# Finding the biaxial strain in the (100) plane that gives Ta2O5 (Pmmn) a chosen in-plane stress

My aim was to find the biaxial strain in the (100) plane for which the in-plane stress of Ta2O5 (Pmmn) comes to 3.4 GPa with an accuracy of 0.7 GPa. I did this with r2SCAN+rVV10 in the unnamed code. My calculations are limited to the settings -1.6, -0.8, +0.8 and +1.6 %.

I started at +1.6 % and got 5.6 GPa.

Because more stretching needs more tensile stress, and my value was too high, I tried −0.8 % next and obtained −3.2 GPa.

I drew a straight line through my last two results, which crosses the target near +1.00 %. The nearest setting available was +0.8 %, giving 3.0 GPa.

The result is within the tolerance, which ended the search after three runs.